Progress on finding the share of Cl replaced by Br that gives LaCl3 (P6_3/m) the wanted lattice parameter c

For LaCl3 (P6_3/m) we set out to find the share of Cl replaced by Br at which its lattice parameter c reaches 4.45 Å, within 0.01 Å, by calculation with PBEsol in the unnamed plane-wave code. The set of settings we were able to run comprises 0, 16.7, 66.7, 83.3 and 100 % and nothing else.

A first run at 66.7 % yielded 4.40 Å.

That was lower than wanted, but one run could not show which way to go, so we probed at 100 % as well and found 4.45 Å.

Since this is within the tolerance, the search was complete.